One candidate at a time, calculations with MACE-MPA-0+D3(BJ) in MACE determine the formation energy until one of 10 crystals of four elements gives -3.5694 eV/atom within 0.1000 eV/atom. Earlier calculations provide the volume per atom of every candidate. The table shows these values.

```
candidate,volume per atom (Å³)
Sr2CaTi2O7 (I4mm),12.7
Cu2HgSiSe4 (I-4),22.5
Ba2ZnB2O6 (R-3m),12.9
Sr2CaHf2O7 (I4mm),14.4
BaZr2PbO6 (Fm-3m),14.9
SbAsTeSe2 (R3m),25.8
ZrHf2TiO8 (Pmmm),12.2
Bi2Sb2Te5S (C2/m),31.6
AlGa5Sb2As4 (P1),24.6
SrCaSn2O6 (Fm-3m),13.4
```

The search relies on a trend from earlier results for crystals of four elements: where the volume per atom is larger, the formation energy is mostly higher as well. The first candidate is BaZr2PbO6. Its formation energy is -3.0338 eV/atom. That is too high, so the next candidate has a smaller volume per atom: ZrHf2TiO8, with a volume per atom of 12.2 Å³. It gives -3.5353 eV/atom. With this match, the search concludes after two runs.